## Ti2Se3S (single layer): adjusting biaxial strain in its plane to reach a set film height

Task: find the biaxial strain in its plane at which the film height of Ti2Se3S (single layer) reaches 3.204 Å, within 0.006 Å. Calculations with PBE in VASP 6.6.1 answer this. At 0, +1.5, +3 and +4.5 % a run is possible, and at no other setting.

Run one: 0 %, giving 3.287 Å. Already at an end of the range, the first run gave a value that is too high. That leaves settings on one side only. Next is +3 %, which gives 3.207 Å. This lies within the tolerance. Done in two runs.